**Finding the thickness of a film with (001) faces at which MgO (rock salt) reaches a target minimum direct gap**

At what thickness of a film with (001) faces does MgO (rock salt) reach a minimum direct gap of 3.488 eV, within 0.003 eV? Calculations with PW91 in Quantum ESPRESSO can answer that, as follows. The set of settings is fixed at 4.2, 6.3, 8.4 and 10.5 Å, and runs outside that set are not possible.

The first calculation is at 4.2 Å and yields 3.309 eV.

The first run used a setting at one end of the range, and its value came out too low. That leaves only the settings on one side, so the next run uses 6.3 Å. It gives 3.489 eV. This result is close enough to 3.488 eV, and the search ends after two runs.